# Searching films with (100) faces that contain oxygen for a crystal with a wanted minimum direct gap

Among 11 films with (100) faces that contain oxygen, we look for a minimum direct gap of 3.3 eV, allowing 0.1 eV. Candidates are calculated one after another with PBEsol in VASP. Earlier calculations give the mean nearest-neighbour distance of each candidate, listed below.

```
candidate	crystal structure	film	mean nearest-neighbour distance (Å)
HfCdAs2O8(100)	I-4m2	6.9 Å	1.792
ScInO3(100)	C2/m	23.0 Å	2.049
MgZn3Hg2O6(100)	C2	10.1 Å	1.958
Sr2ScVO6(100)	I4/m	5.5 Å	1.931
SnPbOF2(100)	Pmmn	11.9 Å	2.240
BiPO4(100)	Cmcm	10.5 Å	1.684
GeSnO4(100)	P-42_1m	9.2 Å	1.898
Mg2Si2SO5(100)	–	12 Å, S at the surface	1.753
TiGeO4(100)	Pmn2_1	8.7 Å	1.803
MgZnO2(100)	Pmmn	9.0 Å	2.033
ZnSiO3(100)	C2/m	5.9 Å	1.809
```

Among films with (100) faces that contain oxygen, a larger mean nearest-neighbour distance has mostly gone with a smaller minimum direct gap in earlier results. We use this to pick candidates.

Starting with MgZn3Hg2O6(100), we obtain a minimum direct gap of 0.7 eV. The result is below the target. Next is Mg2Si2SO5(100), with a smaller mean nearest-neighbour distance of 1.753 Å, giving 2.4 eV. Since the value falls short, we try BiPO4(100), whose mean nearest-neighbour distance is smaller at 1.684 Å. It gives 3.3 eV. This crystal fits the search, and no further candidates need to be checked.